InN (rock salt): determination of the share of In replaced by Sc that yields a specified mean nearest-neighbour distance

At which share of In replaced by Sc does InN (rock salt) attain a mean nearest-neighbour distance of 2.272 Å, within 0.004 Å? The question was addressed by a series of MS2 calculations in VASP. The runs are restricted to the settings 0, 25, 50, 75 and 100 %.

Starting at 50 % gave 2.286 Å.

As the result lies above the target and the trend is not yet known, a second point was calculated at 100 %, with the result 2.254 Å.

From a straight line through the last two points, the target is expected at approximately 72 %, so the nearest available setting, 75 %, was used next, giving 2.274 Å.

This lies within the tolerance, and the search was completed.

A complete list of the runs, in the order in which they were performed, is given in the table below.

| share replaced (%) | mean nearest-neighbour distance (Å) |
|---|---|
| 50 | 2.286 |
| 100 | 2.254 |
| 75 | 2.274 |